# Finding the biaxial strain in the (001) plane that gives MgGeO3 (C2/m) a target strain normal to the plane

The aim is to find the biaxial strain in the (001) plane at which MgGeO3 (C2/m) has a strain normal to the plane of -0.44 % (tolerance 0.09 %). Calculations were run with MACE-MPA-0 in MACE 0.3.16. The available settings are limited to -2, -1, +1 and +2 %.

A first calculation at +2 % returns -0.81 %. The current value is too low, and a crystal that is stretched in a plane usually gets thinner across it. The search therefore continued with +1 %, which produced -0.42 %. That lies close enough to -0.44 %, and the search stops after two runs. For exactly -0.44 %, interpolation between runs gives a setting of about +1.05 %.